Problem: at which pressure does the change in volume per atom of LiZr2BiSe6 (Pmm2) reach -2.32 %, within 0.20 %? We answer this with calculations using PBEsol in GPAW 26.7.0. Only the settings 0.5, 1, 1.5 and 2 GPa are available for the calculations.

Start with a run at 1.5 GPa. This gives -3.23 %.

That is too low. A single point does not show the trend. A run at 0.5 GPa gives -1.15 %.

We draw a straight line through the last two results. It meets the target near 1.06 GPa. We run at 1 GPa, the closest setting, and get -2.22 %.

This is within the tolerance. The search ends here.